### Finding the biaxial strain in the (001) plane that gives InP (zinc blende) the wanted minimum optical phonon frequency

The aim here is to find the biaxial strain in the (001) plane at which InP (zinc blende) has a minimum optical phonon frequency of 293 cm⁻¹, within 1 cm⁻¹. The calculations use PBEsol in GPAW. Runs exist for -2, -1, +1 and +2 % and for no other settings.

We start at -1 %, which gives 301 cm⁻¹. Too high so far. To see which way the value moves, we add a run at -2 %, which gives 303 cm⁻¹. Going by a straight line through the last two runs, the target should be at about +3.0 %. Running at the nearest setting, +2 %, gives 288 cm⁻¹. Drawing a straight line through the last two results puts the target near +0.7 %. The nearest setting we can use is +1 %, with a result of 293 cm⁻¹. It is within the tolerance, so the search is done after four runs.